**Hunting through crystals of four elements for a target shear modulus**

Among 16 crystals of four elements, I looked for a shear modulus of 45 GPa to within 3 GPa, calculating one candidate at a time with SevenNet-0+D3(BJ) in SevenNet.

Earlier calculations already give the volume per atom of each candidate, and I have collected them in the table below.

| candidate | structure | volume per atom (Å³) |
|---|---|---|
| Sc4ZrTi2O12 | R-3 | 11.325 |
| Li2HgGeO4 | C222_1 | 12.776 |
| Bi2Sb4Te7Se2 | Cm | 30.909 |
| Li2GePbTe4 | I-4 | 32.760 |
| CsSnI2Br | Imma | 44.199 |
| MgCdHg2Te4 | Pm | 34.566 |
| NaScTi2O6 | Fm-3m | 11.122 |
| Li6LaYSb4 | P2/m | 21.128 |
| Zn5HgSe2S4 | Cm | 21.497 |
| Al4TeSe2S | P3m1 | 25.115 |
| Mg2TiSiO6 | R3 | 9.542 |
| Sr2ZrHfO6 | Pmm2 | 14.317 |
| PtSnSe2S2 | C2/m | 21.973 |
| Ge4SN4O | Cm | 14.464 |
| Ba2Hf2S3O3 | Fmmm | 19.333 |
| Zr2HfSiO8 | Immm | 11.620 |

In earlier results for crystals of four elements, a larger volume per atom is mostly paired with a lower shear modulus. I used that pattern to decide which candidate to try.

First up is Bi2Sb4Te7Se2, with a shear modulus of 13 GPa.

The value is too low, so the next candidate has a smaller volume per atom: Zn5HgSe2S4, at 21.497 Å³, giving 22 GPa.

Since the value is too low, I chose Ge4SN4O, with a volume per atom of 14.464 Å³, which is smaller. The result is 47 GPa.

This is the crystal I was looking for, and the search ends after three runs.